Goal of this search: a minimum direct gap of 1.661 eV for Ge2SiN4 (spinel), with a tolerance of 0.008 eV. The setting varied is biaxial strain in the (001) plane. Calculations use LDA in CP2K. For this search, the available settings are -2.25, -1.5, -0.75 and 0 %. Values in between cannot be calculated.

First try: 0 %. This gives 1.770 eV.

Because the first run sat at the end of the range and came out too high, only one side can be searched. -0.75 % is tried next. It yields 1.718 eV.

The linear estimate from the last two runs is -1.57 %. Nearest to that is -1.5 %, which gives 1.665 eV.

It meets the tolerance. In total the search took three runs.